## A prescribed in-plane stress for MgZnSn4O10 (Amm2) and the biaxial strain in the (001) plane required to reach it

The biaxial strain in the (001) plane at which the in-plane stress of MgZnSn4O10 (Amm2) attains −3.1 GPa, to within 0.6 GPa, is to be determined. For this purpose, calculations are carried out with rigid-ion Morse using LAMMPS 22 Jul 2025. The settings open to calculation are restricted to -2, -1, +1 and +2 %.

A first calculation is made at +2 %, giving 5.8 GPa. The value obtained so far is too high. Since more stretching needs more tensile stress, the next run is made at +1 %, which gives 3.0 GPa.

A straight line drawn through the last two points meets the target at about −1.2 %. The next run is carried out at the nearest available setting, −1 %, with the result −3.2 GPa. The deviation from the target of −3.1 GPa is within the tolerance, so the search stops here, after three runs in all.

The runs described above are listed in the table below in the order in which they were carried out.

```
strain (%)  in-plane stress (GPa)
2                             5.8
1                             3.0
−1                           −3.2
```